At which shear strain between [100] and [010] does the minimum direct gap of Sc3InN4 (Pmmm) come to 0.58 eV, within 0.01 eV? Calculations with PBE in CP2K answer this. Runs are possible at 0, +1.5, +3 and +4.5 % and at no other setting.

Starting at 0 %, the calculation gives 0.73 eV. The starting setting sat at the edge of what is available, and the value it produced is too high. That leaves only settings on one side. Running +1.5 % next gives 0.69 eV. Drawing a straight line through the last two results gives about +5.6 % for the target. The closest setting that can be run is +4.5 %. It gives 0.58 eV. With this result inside the tolerance, the search for 0.58 eV is complete after three runs.

For reference, all runs are collected in the following table in the order they were made.

| strain (%) | minimum direct gap (eV) |
|---|---|
| 0 | 0.73 |
| 1.5 | 0.69 |
| 4.5 | 0.58 |